ZrHf3O8 (P-42m): mean nearest-neighbour distance against strain along [001] under uniaxial stress

Question: at which strain along [001] under uniaxial stress does the mean nearest-neighbour distance of ZrHf3O8 (P-42m) reach 2.043 Å, within 0.001 Å? We answer this with LDA calculations in VASP. Runs are only possible at -2, -1, 0, +1 and +2 %.

Starting point: -1 %. This gives 2.054 Å. Too high so far. We do not yet know which way to move, so we test -2 %. This gives 2.056 Å. The last step went the wrong way. The next run is on the other side, at 0 %. It gives 2.051 Å. Right direction, too short a step. A run at +2 % gives 2.043 Å. The result falls within the tolerance. The search is done, with four runs in total.